The entropy at 298 K of CaS (rock salt) as a function of pressure

At what pressure would the entropy at 298 K of CaS (rock salt) reach 26.1 J/(K·mol of atoms), within 0.1 J/(K·mol of atoms)? Calculations with PBEsol in VASP were used to find out. Only a fixed set of settings was available for the simulations: 0, 1, 2, 3 and 4 GPa.

At 0 GPa, the starting point, the result was 27.9 J/(K·mol of atoms). An extreme setting opened the search and produced a value above the target. The next step therefore went the only way left, to 1 GPa, where the result was 27.4 J/(K·mol of atoms). According to a linear estimate from the last two points, the target lay at about 3.6 GPa. The run at 4 GPa, the nearest setting, gave 26.1 J/(K·mol of atoms). That was close enough to 26.1 J/(K·mol of atoms), and the search ended after three runs.